Transverse strain of Mg6ZnS7 (R-3m) versus strain along [0001] under uniaxial stress: search for a target value

We search for the strain along [0001] under uniaxial stress that brings the transverse strain of Mg6ZnS7 (R-3m) to 0.15 %, within 0.03 %, using PBE calculations in VASP 6.6.1. Calculations are available only at -1.5, -0.75, +0.75 and +1.5 %.

At +1.5 %, the first run yields −0.30 %. The value so far is too low. Since a crystal that is stretched in one direction usually shrinks across it, the next setting is −0.75 %, which gives 0.16 %. The result meets the target of 0.15 % within tolerance, so the search stops here, after two runs.